This study seeks the biaxial strain in the (001) plane that brings the volume per atom of Mg3TeC (Pm-3m) to 18.16 Å³, within 0.04 Å³, by means of PBEsol calculations with VASP. The available runs are restricted to settings of -1.6, -0.8, 0, +0.8 and +1.6 %.

An initial calculation at +0.8 % yields 17.94 Å³.

The value obtained so far is too low. Since stretching a crystal usually gives it more volume, the next run used +1.6 %, which gave 18.14 Å³.

This value lies within the tolerance, and the search therefore ends after two runs.